Calculations with LDA in ABINIT are used to find the share of In replaced by Ga that gives InP (zinc blende) a lattice parameter a of 5.3894 Å, with a tolerance of 0.0200 Å. Runs are available at 0, 25, 50, 75 and 100 % and at no intermediate or further settings.

The first calculation is done at 75 % and gives 5.4972 Å. Because the value is too high and one point does not give the direction, the next run is at 100 %. The result is 5.3876 Å. The target is reached at 100 %, where the value is 5.3876 Å. Interpolated between the calculated points, the setting for exactly 5.3894 Å is about 99.6 %.